# Minimum direct gap of CsO (Immm) and the biaxial strain in the (001) plane required for a given value

At what biaxial strain in the (001) plane does the minimum direct gap of CsO (Immm) reach 1.695 eV, within 0.007 eV? Calculations with PBEsol in VASP are used to answer this. The settings open to calculation are restricted to -1.2, 0, +1.2 and +2.4 %.

Starting at 0 %, one obtains 1.778 eV. This is too high, and a single run cannot show which way to move, so a second run is made at −1.2 %. It gives 1.825 eV. Linear estimation from the last two runs suggests +2.1 %. Taking the nearest available setting, +2.4 %, one obtains 1.691 eV. This falls within the tolerance of the target, so the search ends.